The task is to find the thickness of a film with (100) faces at which the electron affinity of CuBiS2 (Pnma) reaches 3.53 eV, within 0.03 eV. PBEsol calculations in the unnamed code provide the answer. We can run calculations only at 6.2, 9.2, 12.3 and 15.4 Å.

A first calculation at 9.2 Å returns 4.01 eV. That lies above the target. One run cannot show which way to move, so the next run goes to 12.3 Å and gives 4.20 eV. That moves away from the target, so we switch to 6.2 Å on the other side and get 3.52 eV. The target is met at 6.2 Å, where the value is 3.52 eV. The search uses three runs.